Biaxial strain in the (110) plane needed to reach a target volume per atom for Zr3VC4 (Pm-3m)

For Zr3VC4 (Pm-3m), runs with r2SCAN in VASP 6.6.1 search for the biaxial strain in the (110) plane that brings the volume per atom to 11.803 Å³, within 0.040 Å³. At settings other than -2, -1, 0, +1 and +2 %, no runs can be done.

Starting at 0 % yields 12.145 Å³. Next is -2 %, chosen because stretching a crystal usually gives it more volume and the value so far is too high. It gives 11.790 Å³. The target of 11.803 Å³ is met within the tolerance, and the search is complete after two runs. For exactly 11.803 Å³, interpolation gives about -1.93 %.